We want to find the strain along [001] under uniaxial stress at which Ba4As3 (I-43d) has a volume per atom of 33.63 Å³, give or take 0.04 Å³. To do so, we run calculations with PBEsol in GPAW. It helps to keep in mind that the calculations cover just -4.5, -3, -1.5 and 0 %, and nothing beyond these settings.

The first run, at -4.5 %, gives 33.35 Å³.

With the current result too low, physics offers a clear hint: stretching a crystal usually gives it more volume. Following that hint, the search moves to -3 %, which gives 33.61 Å³. The target of 33.63 Å³ has now been reached closely enough, and the search finishes after two runs.